We look for the strain along [001] under uniaxial stress that gives Si (diamond) a maximum zone-centre phonon frequency without LO shift of 534.0 cm⁻¹, within 0.4 cm⁻¹. Each run is a Tersoff calculation in LAMMPS 22 Jul 2025. Runs were possible at a fixed set of settings only. These were -1.6, -0.8, 0, +0.8 and +1.6 %.

A first calculation at 0 % gives 536.0 cm⁻¹. The result is above the target. We need a second point to learn the direction. At +1.6 %, we get 533.9 cm⁻¹. That is within the tolerance, and the search ends. The runs suggest, by interpolation, that 534.0 cm⁻¹ itself is reached at about +1.524 %.